The task is to find which of 14 point defects in crystals that contain titanium has a substitution energy of 8.563 eV, within 0.200 eV. The substitution energy is calculated for one candidate at a time with r2SCAN in VASP 6.6.1. Values of distance to the site's neighbours for each candidate, from earlier calculations, are listed below.

| candidate | crystal structure | defect | mean distance to neighbours (Å) |
|---|---|---|---|
| HfTi2CN2 | P-3m1 | Zr-doped, cell of 24 atoms | 2.2602 |
| TiNbAl5Cu | P4/mmm | Hf-doped, cell of 32 atoms | 2.8892 |
| HfTi2N3 | P-3m1 | Zr-doped, cell of 24 atoms | 2.2408 |
| TiAl | P4/mmm | Ta-doped, cell of 32 atoms | 2.8351 |
| BaSrTi2O6 | Amm2 | Ni-doped, cell of 40 atoms | 1.9278 |
| TiN | rock salt | Ga-doped, cell of 32 atoms | 2.0963 |
| TiIr3 | Cu3Au type | Zr-doped, cell of 32 atoms | 2.7802 |
| Zr2Ti2CN3 | R-3m | F-doped, cell of 32 atoms | 2.3879 |
| Ti3SiC2 | P6_3/mmc | P-doped, cell of 48 atoms | 2.2876 |
| ZrTiCN | P4mm | B-doped, cell of 32 atoms | 2.2414 |
| Ti2Ta2Si3Ge | Pm | In-doped, cell of 32 atoms | 2.8103 |
| Zr3TiO8 | I-42m | Nb-doped, cell of 48 atoms | 2.1719 |
| Ti4CN3 | R-3m | B-doped, cell of 32 atoms | 2.1569 |
| TiB2 | P6/mmm | Zr-doped, cell of 54 atoms | 2.4295 |

Among point defects in crystals that contain titanium, a larger distance to the site's neighbours has mostly been found together with a lower substitution energy in earlier results. This trend is used to select candidates.

Starting with P-doped Ti3SiC2, the result is 1.408 eV. Below target. Next is Ni-doped BaSrTi2O6, with a smaller distance to the site's neighbours (1.9278 Å). Result: 8.583 eV. This meets the target of 8.563 eV, so the search ends with this crystal after two runs.